We search 8 films that contain selenium for one whose ionisation energy equals 5.2 eV within 0.1 eV. Each candidate requires a calculation with PBEsol+D3, carried out in GPAW 26.7.0. Before the present calculations, all structures were relaxed with r2SCAN. The following table gives the band gap of the candidates, as obtained in earlier calculations.

| candidate | crystal structure | film | band gap (eV) |
|---|---|---|---|
| MgCd2Te2Se(11-20) | P3m1 | 4.5 Å | 2.480 |
| ZnHgTeSe(11-20) | R3m | 6.4 Å | 1.208 |
| Cd5SeS4(100) | Imm2 | 4.2 Å | 2.222 |
| BeCd4Te3Se2(010) | Cm | 8.7 Å | 1.616 |
| GaAgSe2(110) | I-42d | 6.3 Å | 1.550 |
| MgSe(11-20) | wurtzite | 10.5 Å | 2.784 |
| NaInSe2(11-20) | R-3m | 9.9 Å | 0.976 |
| Mg5Te3Se2(100) | C2/m | 4.6 Å | 1.425 |

Since earlier results for films that contain selenium show that a larger band gap mostly comes with a higher ionisation energy, the candidates are chosen with this in mind.

The first candidate is GaAgSe2(110), and its ionisation energy comes out as 5.7 eV.

The result exceeds the target. The next candidate therefore has a smaller band gap: NaInSe2(11-20) (0.976 eV), which gives 4.9 eV.

A linear estimate from the last two results suggests a band gap of about 1.191 eV. The closest remaining candidate is ZnHgTeSe(11-20), at 1.208 eV, which yields 5.3 eV.

Since this is within the tolerance, this crystal is the one that was looked for.